Memo: which of the crystals that contain antimony meets the wanted shear modulus

I want to find which of the 9 crystals that contain antimony reaches a shear modulus of 35 GPa, within 4 GPa. To answer this I calculate one candidate at a time with PBEsol in VASP.

For each candidate, the volume per atom is known from earlier calculations:

| candidate | volume per atom (Å³) |
|---|---|
| AlGa2Sb3 (P3m1) | 28.8 |
| Ta3NbRu4Sb4 (P-43m) | 19.1 |
| B6Sb5As (Cm) | 17.2 |
| Co2SbAsSe2 (P2_1) | 16.4 |
| Al2SbAs (Pmn2_1) | 25.9 |
| Ga4Sb2AsP (Cm) | 24.7 |
| B6SbAsP4 (C222) | 12.8 |
| KZnSb (P4/nmm) | 28.1 |
| Rb2NbSbO6 (Fm-3m) | 13.0 |

Earlier results for crystals that contain antimony show that those with a larger volume per atom mostly have a lower shear modulus. This relation guides the choice among the candidates.

First run: Co2SbAsSe2, giving 91 GPa. The value lies above the target, which points to a larger volume per atom. The next candidate is Al2SbAs, with 25.9 Å³, and it yields 33 GPa. This crystal meets the criterion, so I stopped after two runs.